# Selection of a crystal with a chosen longitudinal speed of sound from crystals of space group Pmm2

This search runs through 11 crystals of space group Pmm2 to find a longitudinal speed of sound of 7.52 km/s, allowing 0.20 km/s. Calculations with MACE-MPA-0 in MACE 0.3.16 are done for one crystal at a time. Earlier calculations give the mean nearest-neighbour distance for every candidate. The values are as follows.

| candidate | mean nearest-neighbour distance (Å) |
|---|---|
| AlAg6As | 2.875 |
| MnNi6Pt | 2.528 |
| BaCaZr2O6 | 2.187 |
| Cu3Ag3Sn2 | 2.783 |
| KLaSn2O6 | 2.208 |
| Fe5Ni4AgPt2 | 2.609 |
| MgZnHg2Se4 | 2.607 |
| Fe2CoNi4Pt | 2.517 |
| NiRu3 | 2.612 |
| HfSi2GeO8 | 1.816 |
| Al3GaSbAs3 | 2.506 |

Among crystals of space group Pmm2, a larger mean nearest-neighbour distance has mostly gone with a lower longitudinal speed of sound in earlier results. The choice of candidates follows this.

Starting with Cu3Ag3Sn2, the result is 3.45 km/s. The result falls short of the target. The next candidate should have a smaller mean nearest-neighbour distance, and HfSi2GeO8, at 1.816 Å, is chosen. It yields 8.08 km/s. To bring the value down, a candidate with a larger mean nearest-neighbour distance is taken: BaCaZr2O6, at 2.187 Å. The result is 6.43 km/s. The search ends without a match. From the results so far and the rule guiding the search, the wanted crystal should have a mean nearest-neighbour distance between 1.816 Å and 2.187 Å. None of the untried candidates falls in that interval. The closest result was that of HfSi2GeO8, at 8.08 km/s.